Using r2SCAN+D3(BJ)-ATM in the unnamed plane-wave code, we compute the substitution energy of 12 gallium-doped crystals one by one until a candidate reaches 0.80 eV within 0.20 eV. The table below gives the change in volume per atom of every candidate from earlier calculations.

```
candidate  crystal structure                      defect  change in volume (%)
In2Si2O7               Fd-3m  Ga-doped, cell of 44 atoms                   2.1
V3Ge                   Pm-3n  Ga-doped, cell of 32 atoms                   0.2
Ba2In2O5                Ima2  Ga-doped, cell of 36 atoms                  −1.9
In6AsP5                 C222  Ga-doped, cell of 24 atoms                  −1.9
ZnGeO3                  Pnma  Ga-doped, cell of 40 atoms                   0.7
WSiC2                   P3m1  Ga-doped, cell of 48 atoms                   0.8
SiC              zinc blende  Ga-doped, cell of 54 atoms                   0.7
CdSiAs2                I-42d  Ga-doped, cell of 40 atoms                  −0.2
WMo2Si6                 C222  Ga-doped, cell of 36 atoms                   0.5
Al6InSb7                 R3m  Ga-doped, cell of 56 atoms                  −0.7
ZnCu2SiS4             Pmn2_1  Ga-doped, cell of 32 atoms                   1.0
SrTiO3      cubic perovskite  Ga-doped, cell of 40 atoms                   0.0
```

We select candidates using earlier results for gallium-doped crystals, in which a larger change in volume per atom mostly accompanies a higher substitution energy.

Ga-doped Al6InSb7 comes first, with a calculated substitution energy of −0.12 eV. This is too low, so we turn to a crystal with a larger change in volume per atom: Ga-doped CdSiAs2, with a change in volume per atom of −0.2 %, gives 0.92 eV. This crystal fulfils the criterion, which concludes the search.